The task is to find the share of Se replaced by S at which ZrHfTe2Se2 (single layer) has a mean nearest-neighbour distance of 2.7514 Å, to within 0.0040 Å. Calculations with r2SCAN, performed in the unnamed code, provide the answer. Calculations can be carried out only at the following settings: 0, 25, 50, 75 and 100 %.

The run at 50 % serves as a starting point and gives 2.6957 Å.

The value is below the target, and one run alone does not indicate the direction of change. A second run at 0 % gives 2.7507 Å.

This result lies within the tolerance of the target, and the search ends here.